I wanted one of 10 crystals of two elements with an elastic constant C33 of 204 GPa, within 20 GPa. The candidates were calculated one by one with rigid-ion Morse in LAMMPS 22 Jul 2025. Earlier calculations give the following volume per atom for the candidates:

| candidate | structure | volume per atom (Å³) |
|---|---|---|
| GeO2 | P4_2/mnm | 9.40 |
| NiO | R-3m | 9.19 |
| MgO | P4_2/mnm | 12.61 |
| Sc2O3 | R-3c | 11.74 |
| ZnO | P4_2/mnm | 12.15 |
| TiO2 | I4_1/amd | 11.41 |
| Al2O3 | R-3c | 8.34 |
| SiO2 | P3_121 | 12.68 |
| TiO2 | rutile | 10.47 |
| SiO2 | P4_12_12 | 13.27 |

For crystals of two elements, earlier results suggest that those with a larger volume per atom mostly have a lower elastic constant C33. That helps narrow down which candidate to try.

The first calculation is for SiO2 (P4_12_12). It gives 41 GPa. The value falls short, so the search moves to a smaller volume per atom. Sc2O3, with 11.74 Å³, comes out at 306 GPa. From the last two results, a linear estimate gives a volume per atom of about 12.33 Å³. Of the remaining crystals, ZnO is nearest with 12.15 Å³. Its result is 236 GPa. Going by a straight line through the last two results, the target sits at roughly 12.34 Å³ in volume per atom. Next is MgO (12.61 Å³), the closest match left, at 191 GPa. This crystal fits 204 GPa, which means the search is over after four runs.